Calculations with EAM in LAMMPS serve to find the share of Ag replaced by Pd that brings the density of Ag (fcc) to 10.5 g/cm³, to within 0.1 g/cm³. Calculations are available only at 0, 25, 50, 75 and 100 %, so the answer must be chosen from these settings.

At 25 %, the starting point, the result is 10.9 g/cm³. This is too high, and one run does not show which way to go, so a second run follows at 0 %. It gives 10.5 g/cm³. This meets the target of 10.5 g/cm³ within the tolerance, and no further runs are needed.